The question was at which biaxial strain in the (001) plane the maximum atomic spin moment of MnNiP2S6 (C2) reaches 3.77 μB, within 0.01 μB. We answered it with LDA calculations in GPAW. Structure relaxation had been done in advance, with rev-vdW-DF2. Calculations could be set up at -3.6, -2.4, -1.2 and 0 % and at no other settings.

Starting at 0 %, we obtained 3.87 μB.
After the first run at the end of the range gave too high a value, the only settings left were on one side of it. We ran −2.4 % next. The result was 3.81 μB.
Drawing a straight line through the last two results put the target near −4.0 %. The closest setting we could use was −3.6 %. It gave 3.77 μB.
With that, the target was met and the search was closed.